The question is which pressure gives Ti2CuW3 (C2) a density of 13.743 g/cm³, within a tolerance of 0.060 g/cm³. Each step is a calculation with LDA, carried out in SIESTA. Because runs can only be performed at 0, 3, 6 and 12 GPa, the question comes down to choosing among these settings.

The first run, at 0 GPa, gives 13.218 g/cm³. So far the result is too low. Physics offers a guide here: pressure raises the density. Following that hint, the next run uses 3 GPa and yields 13.384 g/cm³. A straight line through the last two runs reaches the target at about 9.5 GPa. The nearest available setting is 12 GPa, which gives 13.858 g/cm³. The target lies between the results at 3 GPa and 12 GPa, so the next run is made at 6 GPa, which falls between the two. It gives 13.548 g/cm³. No available setting delivers the target of 13.743 g/cm³ within the tolerance. It lies between the results of the neighbouring settings 6 GPa and 12 GPa, of which 12 GPa is closer at 13.858 g/cm³. Drawing a straight line between those two results suggests the target would be met at around 9.8 GPa.